At which biaxial strain in the (100) plane does the density of Ti2NbMoS8 (C2/m) come to 4.20 g/cm³, within 0.01 g/cm³? The question was answered with PBEsol calculations carried out in VASP. Runs are available at -1, -0.5, 0, +0.5 and +1 % and at no other settings, which means the setting in question can only be one of these.

A first calculation at 0 % yields 4.15 g/cm³. It is known that stretching a crystal usually lowers its density. With the current value too low, this pointed the search toward −0.5 %, and the run there gave 4.17 g/cm³. Drawing a straight line through the two most recent points puts the target at roughly −1.25 %, and the run at −1 %, the nearest available setting, yields 4.20 g/cm³. Since the value is within the tolerance, the search ends at this run, having used three runs in total.